### Search among crystals of space group P4/mmm that contain sulfur for a specified maximum zone-centre phonon frequency without LO shift

This section describes a search among 9 crystals of space group P4/mmm that contain sulfur for a maximum zone-centre phonon frequency without LO shift of 89.8 cm⁻¹ (tolerance 8.0 cm⁻¹). Candidates were calculated sequentially with PBE in the unnamed code. For reference, the values of bulk modulus obtained in earlier calculations are summarised below for all candidates.

| candidate | bulk modulus (GPa) |
|---|---|
| WSO6 | 160 |
| Sn2SeS | 51 |
| ZnHgS2 | 75 |
| BaSnSO2 | 87 |
| GaInS2 | 61 |
| MgHgS2 | 71 |
| Yb2SO | 78 |
| CdHgS2 | 69 |
| BeHgS2 | 83 |

Earlier results for crystals of space group P4/mmm that contain sulfur show that those with a higher bulk modulus mostly have a higher maximum zone-centre phonon frequency without LO shift, and this trend was used to guide the choice of candidates.

For ZnHgS2, taken first, the result is 279.4 cm⁻¹.

This is too high, so a crystal with a lower bulk modulus was chosen next: GaInS2, with a bulk modulus of 61 GPa. It gives 231.0 cm⁻¹.

The value lies above the target. The next candidate, Sn2SeS, has a lower bulk modulus of 51 GPa and yields 91.6 cm⁻¹.

The search is thus completed with Sn2SeS, whose value of 91.6 cm⁻¹ meets the target, after three runs.